This search concerns 13 crystals that contain yttrium, of which one with an effective hole mass within 0.050 mₑ of 0.586 mₑ is to be found. Each candidate is evaluated separately in the unnamed plane-wave code with PBEsol.

The following values of minimum direct gap were taken from earlier calculations on the candidates.

```
candidate         structure  minimum direct gap (eV)
Y2AlN3                 Immm                     1.07
YSc2InN4               P2/m                     0.70
Y2ScAlN4                 Cm                     1.10
YSc3InN5               Imm2                     0.61
YTaO4                 P-4m2                     2.84
YV2GaO8                 I-4                     1.88
YPtSb          half-Heusler                     0.35
Y3ScGa4In4N12          P3m1                     1.37
YSc2Ga2N5              R-3m                     1.51
Y3ScGa2N6                Cm                     1.74
YInCO                P6_3mc                     1.14
YAlN2                 P-6m2                     0.40
YAlAsP                 Pmm2                     0.70
```

Earlier results for crystals that contain yttrium show that those with a larger minimum direct gap mostly have a larger effective hole mass. This is used to guide the choice of candidates. The search begins with YAlN2, giving 0.204 mₑ. As the last result is too low, Y2AlN3, with a larger minimum direct gap (1.07 eV), was calculated next and gave 0.419 mₑ. Joining the last two results by a straight line, the target corresponds to a minimum direct gap of approximately 1.59 eV. The calculation for YSc2Ga2N5, the nearest remaining candidate at 1.51 eV, gave 0.629 mₑ. The value falls within the tolerance, so the search was stopped at this crystal.